# The pressure at which AlInP2 (R3m) reaches a target volume per atom

We want to find the pressure at which the volume per atom of AlInP2 (R3m) reaches 23.417 Å³, within 0.030 Å³. We answer this with calculations using MACE-MPA-0 in MACE 0.3.16. The runs are limited to 0, 0.5, 1 and 2 GPa.

At 0 GPa, the first run gives 23.552 Å³.
The value so far is too high. We know that pressure lowers the volume per atom. So the next run used 0.5 GPa. It gave 23.414 Å³.
This result is within the tolerance. The search took two runs in total.